Which of 11 crystals of space group C2 has a mean nearest-neighbour distance of 2.646 Å, within 0.020 Å? The mean nearest-neighbour distance is calculated with PBEsol in the unnamed plane-wave code, one candidate at a time. The mean atomic mass of each candidate is already known and is listed below.

```json
[
  {"candidate": "ScPSe2S2", "mean atomic mass (u)": 50},
  {"candidate": "ZrTi3Mo4Si8", "mean atomic mass (u)": 53},
  {"candidate": "YScF6", "mean atomic mass (u)": 31},
  {"candidate": "ZnHg2Te3", "mean atomic mass (u)": 142},
  {"candidate": "Al3Ga2Sb5", "mean atomic mass (u)": 83},
  {"candidate": "Al2Cu2TeS3", "mean atomic mass (u)": 51},
  {"candidate": "Mg2Cd2HgTe3Se2", "mean atomic mass (u)": 101},
  {"candidate": "Nb6SiC2O3", "mean atomic mass (u)": 55},
  {"candidate": "AlGa3In2As6", "mean atomic mass (u)": 76},
  {"candidate": "NiAuSn6Bi2", "mean atomic mass (u)": 139},
  {"candidate": "Ge7SnPb6", "mean atomic mass (u)": 134}
]
```

Among crystals of space group C2, a higher mean atomic mass mostly goes with a larger mean nearest-neighbour distance, as earlier results show. The search uses this to pick candidates. We start with ZnHg2Te3 and obtain 2.682 Å. The value exceeds the target. A crystal with a lower mean atomic mass is next, Ge7SnPb6 with 134 u, and it gives 2.709 Å. Against the rule of thumb, Ge7SnPb6 moved the value away from the target. The mean atomic mass alone does not decide the outcome. Since the last result is too high, Mg2Cd2HgTe3Se2 is chosen next for its lower mean atomic mass of 101 u. The calculation gives 2.658 Å. The match is within the tolerance, so the search over crystals is complete.